HfSiTe (single layer): setting the maximum zone-centre phonon frequency without LO shift by biaxial strain in its plane

Our goal here: a maximum zone-centre phonon frequency without LO shift of 321.9 cm⁻¹ for HfSiTe (single layer), within 0.5 cm⁻¹, by choosing the right biaxial strain in its plane. All runs are done with optB88-vdW in CP2K. The available settings are 0, +0.5, +1 and +2 %. Nothing in between can be computed.

We start at 0 % and get 324.1 cm⁻¹. The first run used the setting at one end of the range, and its result was already too high. That leaves only the settings on one side, so the next run uses +1 %, which gives 321.6 cm⁻¹. That falls within the tolerance, so the search is finished.